For GaP (zinc blende), we seek the biaxial strain in the (001) plane that brings the minimum direct gap to 1.48 eV, allowing a deviation of 0.03 eV. The values come from Elk calculations with revPBE. Before these calculations, all structures were relaxed with PBE. Calculations are available at 0, +1.2, +2.4 and +3.6 % and at no other settings.

The search opens with a run at 0 %, which gives 1.68 eV. Too high a value from the first run, made at the end of the available range, leaves only one direction open. The next run therefore uses +2.4 % and gives 1.30 eV. The linear estimate from the last two runs is about +1.3 %, and the nearest available setting, +1.2 %, yields 1.49 eV. Here the result agrees with the target of 1.48 eV to within the tolerance, and the search closes after three runs.